# Biaxial strain in the (001) plane and the maximum zone-centre phonon frequency without LO shift of SiGe (Pmm2): locating a target value

The task is to find the biaxial strain in the (001) plane at which SiGe (Pmm2) has a maximum zone-centre phonon frequency without LO shift of 516.9 cm⁻¹. A deviation of 2.0 cm⁻¹ is allowed. Each run is a calculation with Tersoff, done in LAMMPS. The runs can be done at -1.5, 0, +1.5 and +3 %. No other settings are possible.

The first setting is 0 %. The value there is 505.8 cm⁻¹. We are too low, but one run cannot show the way. The next run is at +1.5 %. It gives 493.3 cm⁻¹.

A linear estimate from the last two runs gives about −1.3 %. The nearest available setting is −1.5 %. There we get 517.8 cm⁻¹. That is within the tolerance, and no further run is needed.